For WMoSe2S2 (P-6m2), we search for the strain along [1-100] under uniaxial stress at which the transverse strain equals -0.34 % within 0.03 %. All runs use PBE+D3(BJ) in the unnamed plane-wave code. Runs are possible at -2, -1, +1 and +2 %, and at no other setting.

The search begins at -1 %, which gives 0.18 %. We know that a crystal that is stretched in one direction usually shrinks across it. With the current value too high, this points to +2 %, which yields -0.34 %. This matches the target -0.34 % within the tolerance, so no further run is needed. The search uses two runs.